The aim here is to find the biaxial strain in the (0001) plane at which ScMn2Sb2 (P-3m1) has a maximum atomic spin moment of 3.382 μB, to within 0.005 μB. The runs were done with PBEsol in VASP 6.6.1. Bear in mind that we can only look at -2.4, -1.2, 0, +1.2 and +2.4 %, since those are the settings for which runs can be done here.

A first calculation at 0 % yields 3.350 μB. That is too low, and one run alone does not show which way to move, so a second run was made at -1.2 %. It gives 3.327 μB. A straight line through the last two runs reaches the target at about +1.7 %. The nearest available setting is +1.2 %, which gives 3.383 μB. That meets the target within the tolerance, which ends the search after three runs.